The question was at which pressure the volume per atom of NaInTe2 (I4/mcm) comes to 30.389 Å³, within 0.200 Å³. We answered it with MACE-MPA-0 calculations in MACE. Calculations are available only at 0, 0.5, 1 and 2 GPa.

The first run, at 2 GPa, gave 29.973 Å³. So far the result is too low. It is known that pressure lowers the volume per atom. The search therefore moves to 0.5 GPa. There the value is 31.685 Å³.

The target falls between the values at 0.5 GPa and 2 GPa. A run at the intermediate setting 1 GPa gave 31.046 Å³. No available setting meets the tolerance. The results for 1 GPa and 2 GPa, two adjacent settings, lie on either side of 30.389 Å³. The better of these is 2 GPa, giving 29.973 Å³. Interpolating linearly between them, the target would be reached at about 1.61 GPa.